For SiO2 (I-42d) we are looking for the biaxial strain in the (001) plane that gives a band gap of 6.52 eV, with a tolerance of 0.01 eV. The calculations use r2SCAN in GPAW 26.7.0. Keep in mind that runs are possible only at 0, +0.75, +1.5 and +2.25 %, and at no other setting.

First we try 0 %. The result is 6.60 eV.

Starting at the edge of the available settings gave a value above what we want. Nothing lies past that edge, so the search can only continue inward, with +1.5 %. That run gives 6.52 eV.

Close enough, so no further runs are needed.